Goal: find the pressure at which the volume per atom of C (P6_3/mmc) reaches 5.52 Å³, within 0.01 Å³. Calculations with PBEsol in GPAW. We can compute at 0, 2, 4, 6 and 8 GPa, and at no setting in between.

The starting run, at 0 GPa, yields 5.61 Å³. As pressure lowers the volume per atom, a value that is too high calls for a step toward 2 GPa. That run gives 5.59 Å³. A straight line through the last two runs reaches the target near 9.0 GPa. Nearest available setting 8 GPa gives 5.52 Å³. This result is close enough to 5.52 Å³, and the search ends.